Screening films with (11-20) faces that contain phosphorus for a target electron affinity

Among 12 films with (11-20) faces that contain phosphorus, we look for an electron affinity of 1.49 eV. Anything within 0.10 eV will do. The electron affinity comes from r2SCAN calculations in VASP, done for one candidate after another. The structures used here were not relaxed with the same method. They had been relaxed with PBEsol first. From earlier calculations, we have the following values of band gap.

```
candidate        crystal structure                    film  band gap (eV)
CaCuP(11-20)              P6_3/mmc                   4.0 Å            1.1
CsKZn2P2(11-20)                  –  8 Å, Cs at the surface            1.6
B2PN(11-20)                    R3m                   8.7 Å            0.5
InBAsP(11-20)                 P3m1                   5.6 Å            0.2
In3As2P(11-20)                P3m1                   8.5 Å            1.3
AgBiPI(11-20)                  R3m                   8.1 Å            0.9
Cd2PCl(11-20)                  R3m                   8.6 Å            1.3
Ga2PN(11-20)                  P3m1                   7.0 Å            1.4
KZnP(11-20)                      –   8 Å, K at the surface            1.8
Al2AsP(11-20)                  R3m                  17.7 Å            1.3
Cd2PI(11-20)                   R3m                   6.5 Å            1.9
Al2Ga3P5(11-20)                R3m                   5.8 Å            0.7
```

For films with (11-20) faces that contain phosphorus, past results show a trend. When the band gap is larger, the electron affinity is mostly smaller. We let this guide the search.

Our first calculation is for CaCuP(11-20). It gives 2.74 eV. Too high, so the next pick has a larger band gap. That is CsKZn2P2(11-20), at 1.6 eV, and it comes out at 1.46 eV. We have found the crystal we were looking for. The search is over.